Target: a mean nearest-neighbour distance of 2.6591 Å for Cu5Au5Sn2 (P2), within 0.0020 Å. Setting to vary: pressure. Each value is calculated with PBEsol in the unnamed plane-wave code. The available settings are 0, 2.5, 5, 7.5 and 10 GPa. No other values can be run.

At 5 GPa, the first run gives 2.6698 Å. The current result is too high. We know that pressure usually brings the atoms closer together. So we move to 10 GPa. The result there is 2.6478 Å. A straight line through the last two runs reaches the target at about 7.4 GPa. The nearest available setting is 7.5 GPa. It gives 2.6584 Å. This meets the target of 2.6591 Å. The search took three runs.